### Exercise: the lattice parameter c of GeBi3SbTe7 (P3m1) as a function of the pressure

For GeBi3SbTe7 (P3m1), we look for the pressure at which the lattice parameter c comes to 23.41 Å, allowing a deviation of 0.04 Å. Each run uses rev-vdW-DF2 in Quantum ESPRESSO. Calculations are available only at the following settings: 0, 1, 2 and 4 GPa.

At 0 GPa, the first result is 23.96 Å.

Recall that pressure usually shortens the lattice parameters. The value so far being too high, the next run takes 2 GPa, and the result is 23.41 Å.

This is within the tolerance, so the search ends.